Finding the biaxial strain in the (001) plane that gives Y2ZnPt (P4/mmm) a chosen Fermi velocity

The Fermi velocity of Y2ZnPt (P4/mmm) is to be brought to 5.24 ×10⁵ m/s, within 0.01 ×10⁵ m/s, by varying the biaxial strain in the (001) plane. Each run is an r2SCAN calculation in the unnamed code. Runs are possible only at the following settings: -0.5, 0, +0.5 and +1 %.

Starting at 0 %, the result is 5.15 ×10⁵ m/s. The result falls short of the target. A second run, at −0.5 %, shows the direction and gives 5.05 ×10⁵ m/s. A straight line through the last two runs reaches the target at about +0.45 %. The nearest available setting is +0.5 %, which gives 5.24 ×10⁵ m/s. This matches the target of 5.24 ×10⁵ m/s within the tolerance, so the search ends after three runs.